Goal: a volume per atom of 12.09 Å³ for PbSb2As2O9 (I4/mmm), within 0.20 Å³, by adjusting the pressure. All runs use PBE in VASP. Runs are possible at 0, 2.5, 5 and 10 GPa, and at no settings outside this list.

I start at 2.5 GPa, which gives 15.01 Å³.
The value so far is too high. Since pressure lowers the volume per atom, I moved to 5 GPa, which gave 14.60 Å³.
That moved toward the target without reaching it. I continue in the same direction to 10 GPa and get 12.02 Å³.
With that, the target is met and no further runs are needed.
Exactly 12.09 Å³ would lie at about 9.86 GPa, interpolated between the runs.

I collect all of the runs in the following table, in the order in which they were made.

```
pressure (GPa)  volume per atom (Å³)
2.5                            15.01
5                              14.60
10                             12.02
```